# Tuning the strain normal to the plane of WMo3S8 (Pmm2) by biaxial strain in the (010) plane

To find the biaxial strain in the (010) plane that brings the strain normal to the plane of WMo3S8 (Pmm2) to −0.44 % (within 0.10 %), a series of PBE+D3(BJ) calculations was run in VASP 6.6.1. Runs are available only at -3, -1.5, +1.5 and +3 %.

First, at −1.5 %: 0.53 %. So far the value is too high, and a crystal that is stretched in a plane usually gets thinner across it. On that basis +1.5 % is next. Outcome: −0.50 %. This lies within tolerance of the target of −0.44 %, and the search ends after two runs. For reference, interpolation gives about +1.33 % as the setting for exactly −0.44 %.